A target basal-plane lattice thermal conductivity at 300 K among crystals of four elements

Among 13 crystals of four elements, we look for one with a basal-plane lattice thermal conductivity at 300 K of 25.14 W/(m K), within 0.90 W/(m K). The basal-plane lattice thermal conductivity at 300 K is calculated for one candidate at a time with PET-OMat-S in UPET. Here is the Debye temperature for each candidate, as found in earlier calculations.

| candidate | elastic Debye temperature (K) |
|---|---|
| CsAlC2O6 (R-3) | 410.9 |
| AlGaBP3 (P3m1) | 543.0 |
| ScAl2InN4 (R3m) | 732.7 |
| AlGa2Sb2P (I-4m2) | 294.7 |
| NaLi2LaBi2 (P-3m1) | 223.6 |
| Mg2ZnCdTe4 (P3m1) | 180.9 |
| MgCdHgSe3 (P3m1) | 179.6 |
| Al4SbAs2P (R3m) | 366.5 |
| AlGa2SbP2 (I-4m2) | 348.2 |
| Mg2ZnCdS4 (P3m1) | 298.6 |
| AlGaIn2O6 (P-6m2) | 535.0 |
| Mg2ZnCdO4 (P3m1) | 410.0 |
| Mg2ZnCdSe4 (P3m1) | 226.8 |

The choice of candidates is guided by what earlier results show for crystals of four elements: a higher Debye temperature usually comes with a higher basal-plane lattice thermal conductivity at 300 K. We start with Mg2ZnCdS4. Its basal-plane lattice thermal conductivity at 300 K is 9.44 W/(m K). The last result lies below the target, which calls for a higher Debye temperature. The candidate AlGaBP3, at 543.0 K, yields 25.88 W/(m K). The calculation for AlGaBP3 gives 25.88 W/(m K), close enough to 25.14 W/(m K), and the search ends after two runs.